Candidates from a set of 8 crystals that contain tellurium are calculated one at a time with PBE in GPAW, until one shows a minimum direct gap of 1.056 eV within 0.090 eV. All crystal structures are relaxed beforehand with PBEsol. The table below lists the mean atomic mass of each candidate, which is known beforehand.

```
candidate          mean atomic mass (u)
Mg3Cd3TeS5 (P3m1)                  58.2
LiAlTe2 (I-42d)                    72.3
GaInTeS (Pmn2_1)                   86.1
ZnGa2Te2Se2 (C2)                   88.3
K2TeCl6 (Fm-3m)                    46.5
Zn6Te5Se (P3m1)                    92.4
GeSnTeSe (R3m)                     99.5
Pb4TeSe2S (Cm)                    143.3
```

The choice follows a trend from earlier results for crystals that contain tellurium: those with a higher mean atomic mass mostly show a smaller minimum direct gap.

Starting with Pb4TeSe2S, we find a minimum direct gap of 0.362 eV. Since the result is too low, the next candidate has a lower mean atomic mass. For GeSnTeSe (99.5 u), we obtain 0.241 eV. The calculation for GeSnTeSe runs against the rule of thumb and moves away from the target, so factors besides mean atomic mass play a role. We continue. Since the result is too low, the next candidate has a lower mean atomic mass. For LiAlTe2 (72.3 u), we obtain 2.613 eV. The last two results place the target at a mean atomic mass of about 90.2 u on a straight line. Nearest among the remaining crystals is ZnGa2Te2Se2 (88.3 u), which gave 1.036 eV. This crystal is the one sought, and the search ends.